### Looking through crystals of space group Imm2 for a set value of volume per atom

This search goes through 11 crystals of space group Imm2 one at a time, calculating the volume per atom with PBE in the unnamed plane-wave code, until one reaches 8.8 Å³ within 0.8 Å³. Below, for each candidate, is its mean atomic mass, which is known beforehand.

```
candidate	mean atomic mass (u)
Al3Ga2As5	59.5
CeO2	57.4
SrCl2	52.8
HgTe	164.1
GaF	44.4
NaI	74.9
GdO	86.6
WCl2F4	47.2
Zn5S3O2	45.5
Cd3SeS2	80.1
Si3Ge5O16	29.3
```

For crystals of space group Imm2, earlier data show a larger volume per atom mostly accompanying a higher mean atomic mass. That trend informs which candidate comes next.

The first candidate is HgTe, and its volume per atom comes out as 36.7 Å³.

As the result is above the target, the next candidate should have a lower mean atomic mass. WCl2F4, at 47.2 u, comes out at 29.9 Å³.

Above target, hence a candidate with a lower mean atomic mass: Si3Ge5O16, with 29.3 u, giving 9.1 Å³.

This is the crystal we were looking for, so the search stops here.